Question: which strain along [001] under uniaxial stress gives TiN (rock salt) a volume per atom of 9.167 Å³, within 0.004 Å³? It is answered by runs with LDA in VASP 6.6.1. Results can be obtained for -0.5, 0, +0.5 and +1 %, and for no other settings.

A first calculation at 0 % yields 9.106 Å³. The value so far is too low. Since stretching a crystal usually gives it more volume, the next setting is +1 %, which gives 9.164 Å³. Since this lies within the tolerance of the target value, no further runs are needed.